Pressure as a means of fixing the lattice parameter a of NbSi4Ge2C3 (P3m1)

The question is at which pressure the lattice parameter a of NbSi4Ge2C3 (P3m1) comes to 2.9646 Å to within 0.0030 Å. It is answered by calculations with PBEsol in GPAW. No setting other than 0, 3, 6, 9 and 12 GPa can be used in the runs.

Starting at 0 GPa, the calculation yields 3.0271 Å.
At this stage the result is too high, and pressure usually shortens the lattice parameters. Setting 6 GPa is therefore run next. It gives 2.9899 Å.
Estimate (straight line through the last two runs): about 10.1 GPa. Next run at 9 GPa, nearest available. Result: 2.9735 Å.
The last two runs, joined by a straight line, place the target at about 10.6 GPa. At 12 GPa, the nearest setting available, the result is 2.9590 Å.
At this point the search stops without success. The results for the adjacent settings 9 GPa and 12 GPa lie on either side of the target of 2.9646 Å, but neither is within the tolerance. Setting 12 GPa is the closer, with 2.9590 Å. Drawing a straight line between the two results gives about 10.8 GPa for the target.